**Selection by bulk modulus among crystals of space group R3m that contain nitrogen**

Of 9 crystals of space group R3m that contain nitrogen, the one whose bulk modulus equals 265.8 GPa to within 6.0 GPa is to be identified. Calculations are done singly, with MACE-MPA-0 using MACE.

The formation energy of each candidate is known from earlier calculations and is listed below.

```
candidate    formation energy (eV/atom)
ZnGeN2                            -0.08
Sc3In2N5                          -0.96
Al2Ga3As2N3                       -0.37
Ga2In2Sb3N                         0.05
ZrTi2NbN4                         -1.55
Hf2NbCr2N5                        -1.09
Al5P3N2                           -0.69
Sc2GaIn2N5                        -0.64
Al2Ga2AsN3                        -0.69
```

For crystals of space group R3m that contain nitrogen, previous results indicate that the bulk modulus is mostly lower when the formation energy is higher. This is used to order the candidates.

The first calculation, for Sc2GaIn2N5, yielded 174.4 GPa. The value lies below the target. The next calculation was for Hf2NbCr2N5, which has a lower formation energy (-1.09 eV/atom), and the result was 242.2 GPa. The result falls short of the target. The next candidate is therefore ZrTi2NbN4, whose formation energy is lower at -1.55 eV/atom. Its result was 268.2 GPa. The result matches the target of 265.8 GPa, so this is the crystal that was looked for. The search took three runs.